Searching among films that contain selenium for a target surface energy

Among 13 films that contain selenium, the aim is to find one with a surface energy of 0.192 J/m², within 0.010 J/m², calculating one candidate at a time with PBE in the unnamed code. Earlier calculations give the mean nearest-neighbour distance of each candidate, as listed below.

| candidate | crystal structure | film | mean nearest-neighbour distance (Å) |
|---|---|---|---|
| Cd2TeSe(11-20) | R3m | 6.8 Å | 2.682 |
| SnPb3Te3Se(110) | P4/mmm | 6.4 Å | 2.967 |
| AlAgSe2(110) | I-42d | 6.4 Å | 2.424 |
| SnSe2(110) | I-42d | 22.3 Å | 2.545 |
| K2Au2GeSe4(010) | Fddd | 7.0 Å | 2.612 |
| Zn2Hg3Te3Se2(11-20) | R3m | 4.5 Å | 2.595 |
| Pt3Te4Se2(010) | Cm | 4.0 Å | 2.499 |
| Cd2Hg2Te3Se(11-20) | R3m | 6.9 Å | 2.754 |
| Pb2SeS(110) | P4mm | 15.3 Å | 2.852 |
| TiSe(001) | Pnma | 12.5 Å | 2.532 |
| ZnCdSe2(11-20) | R3m | 4.2 Å | 2.454 |
| CdHgTeSe(11-20) | P3m1 | 6.8 Å | 2.694 |
| In2TeSe(110) | P4/mmm | 15.3 Å | 2.962 |

The choice of the next candidate draws on earlier results for films that contain selenium: there, a larger mean nearest-neighbour distance mostly accompanies a lower surface energy.

The first candidate is In2TeSe(110), with a surface energy of 0.174 J/m². With the value too low, Pb2SeS(110) follows, having a smaller mean nearest-neighbour distance of 2.852 Å. It gives 0.189 J/m². Here the tolerance is met, and this crystal is the one that was looked for.